For HfSi2SnO8 (I-4m2), the biaxial strain in the (001) plane yielding a minimum direct gap of 3.680 eV to within 0.010 eV is sought. r2SCAN calculations with VASP 6.6.1 are used for this purpose. Structural relaxation was performed separately, using PBEsol, before the properties were computed. Runs could be performed at -1.5, -1, -0.5 and 0 % only.

A value of 3.785 eV results from the initial calculation at -1.5 %. The value from the first run at an extreme setting was found to be too high, which left settings on one side only. -1 % was taken next and gave 3.711 eV. The last step went in the right direction but not far enough, so -0.5 % is tried next, giving 3.639 eV. No setting meets the tolerance. The neighbouring settings -1 % and -0.5 % give results either side of the target of 3.680 eV, but neither lies close enough. The nearer is -1 %, with 3.711 eV, and a straight line between the two results reaches 3.680 eV at about -0.78 %.